Finding a crystal with a given basal-plane product of resistivity and mean free path among crystals that contain palladium

This record follows a search through 12 crystals that contain palladium for a basal-plane product of resistivity and mean free path of 18.29 ×10⁻¹⁶ Ω m², within 0.50 ×10⁻¹⁶ Ω m². Each candidate is calculated in turn with PBE, using VASP. The table below lists the volume per atom of each candidate, taken from earlier calculations.

| candidate | volume per atom (Å³) |
|---|---|
| NbPd3 (I4/mmm) | 15.58 |
| CoPd (P4/mmm) | 13.29 |
| PdRu (P4/mmm) | 14.46 |
| Ni3Pd (P-6m2) | 12.24 |
| PdPt (P4/mmm) | 15.39 |
| BaPd2As2 (I4/mmm) | 21.92 |
| AgPd (P4/mmm) | 16.45 |
| Ni2PdPt (I4/mmm) | 13.30 |
| CoNi2Pd (R3m) | 12.19 |
| CaPd2As2 (I4/mmm) | 19.46 |
| MnPd (NiAs type) | 15.31 |
| CoNiPdPt (P4mm) | 13.35 |

We rely on a trend seen in earlier results for crystals that contain palladium. Those with a larger volume per atom mostly have a larger basal-plane product of resistivity and mean free path.

For the first candidate, MnPd, the basal-plane product of resistivity and mean free path comes out as 9.96 ×10⁻¹⁶ Ω m². Too low. Moving to a larger volume per atom, the search takes CaPd2As2, at 19.46 Å³, which returns 18.13 ×10⁻¹⁶ Ω m². That matches the target of 18.29 ×10⁻¹⁶ Ω m², so this crystal is the one sought.